This entry records a search among 11 crystals of four elements for a formation energy of -2.44 eV/atom, within 0.10 eV/atom. I run PBEsol in VASP for one candidate at a time. Below is the volume per atom of each candidate, taken from earlier calculations.

```
candidate           volume per atom (Å³)
LiGa3In3Bi (P4mm)                  22.02
MgCu2SiTe4 (I-4)                   27.27
CaGeBH (P3m1)                      13.04
Si2GeSnS8 (Pmmm)                   19.24
NbSi2BiO8 (I-4m2)                  11.54
Ta4NbW3C4 (Pm)                     13.12
TaReSi2Pb2 (C2/m)                  17.68
In4GeBi2Te (I-42m)                 35.04
SrMnSeO6 (P312)                    12.51
Mg4HfGeO8 (P3m1)                   11.56
Al4AsP2N (Pm)                      18.01
```

For crystals of four elements, earlier results suggest that the formation energy is mostly higher when the volume per atom is larger. I pick the next candidate with this in mind.

1. The first run, on Si2GeSnS8, gives -0.24 eV/atom.
2. To bring the value down I go to a smaller volume per atom: NbSi2BiO8 at 11.54 Å³ gives -2.41 eV/atom.

The result is close enough to -2.44 eV/atom, which makes this the crystal I was after.